To find a minimum direct gap of 2.43 eV within 0.10 eV among 8 crystals that contain lanthanum, we calculated the candidates one at a time with PBEsol in VASP 6.6.1.

From earlier calculations, the candidates have the following values of volume per atom:

| candidate | structure | volume per atom (Å³) |
|---|---|---|
| La2O3 | Ia-3 | 17.919 |
| RbLaSe2 | R-3m | 33.025 |
| LiLaTe2O8 | I-4 | 13.336 |
| LaYSe3 | P3m1 | 27.285 |
| LaYTa2O8 | P2 | 12.847 |
| LaBiSe2O | P4/nmm | 24.466 |
| La2MgGeO6 | R-3 | 11.618 |
| KLaZrTiO6 | P2/m | 12.863 |

The choice is guided by earlier results for crystals that contain lanthanum, where the minimum direct gap is mostly smaller when the volume per atom is larger.

We start with LaBiSe2O, which gives 0.64 eV. Since that is too low, we pick LiLaTe2O8, whose volume per atom is smaller at 13.336 Å³. Its result is 2.17 eV. That is too low, so next comes a crystal with a smaller volume per atom: La2MgGeO6, at 11.618 Å³. It gives 4.56 eV. Drawing a straight line through the last two points, the target should sit near a volume per atom of 13.149 Å³. KLaZrTiO6 is nearest among those left, with 12.863 Å³, and comes out at 2.39 eV. So this is the crystal we were looking for.